Finding the biaxial strain in the (001) plane at which ZrHf3O8 (P-42m) reaches a target minimum direct gap

We want the biaxial strain in the (001) plane at which ZrHf3O8 (P-42m) has a minimum direct gap of 4.13 eV. A tolerance of 0.02 eV is allowed. The runs use PBE in Quantum ESPRESSO. The available settings are 0, +0.8, +1.6 and +2.4 %. No other values can be run.

We start at 0 %. The result is 4.57 eV. The first run used the setting at one end of the range, and its value came out too high. Only settings on one side remain, so +0.8 % is next. It gives 4.46 eV. Not far enough yet. The next run goes on to +1.6 %. It gives 4.28 eV. The last two runs define a straight line. It meets the target at roughly +2.27 %. At +2.4 %, the nearest setting, we get 4.12 eV. This is within the tolerance. The search ends after four runs.